A search of crystals that contain magnesium for a given Young's modulus

The target is a Young's modulus of 181.1 GPa, within 7.0 GPa. The candidates are 11 crystals that contain magnesium. They are calculated one after the other with PET-OMAD-S+D3(BJ) in UPET 0.3.1.

We start from earlier calculations of the mean nearest-neighbour distance. The table gives it for every candidate.

```
candidate          mean nearest-neighbour distance (Å)
Mg2SiSe4 (spinel)                                2.395
MgZn5S6 (Pmm2)                                   2.308
MgBeHgS3 (P3m1)                                  2.255
MgZnCd2Se4 (Amm2)                                2.494
Mg2ZnSi3N6 (Cm)                                  1.775
Mg5ZnAl4N8 (P1)                                  1.948
MgCdHgS3 (P3m1)                                  2.463
Mg5Te2Se2S (Imm2)                                2.561
Mg4Si3SnN8 (P3m1)                                1.819
Mg3Cd5S8 (Pm)                                    2.450
Mg2Cd2TeS3 (R3m)                                 2.482
```

We rely on a trend seen in crystals that contain magnesium. There, the Young's modulus is mostly lower when the mean nearest-neighbour distance is larger. The trend applies only to crystals that contain magnesium.

1. We start with MgCdHgS3, which gives 40.1 GPa.
2. The value falls short. A smaller mean nearest-neighbour distance should help, so Mg5ZnAl4N8 (1.948 Å) is next. It gives 203.3 GPa.
3. Since the result is too high, the next choice is MgBeHgS3, with a larger mean nearest-neighbour distance of 2.255 Å. The calculation gives 55.3 GPa.

The search ends without a match. The results so far and the search rule place the wanted mean nearest-neighbour distance between 1.948 Å and 2.255 Å. None of the untried candidates falls in that range. The closest result was 203.3 GPa, for Mg5ZnAl4N8.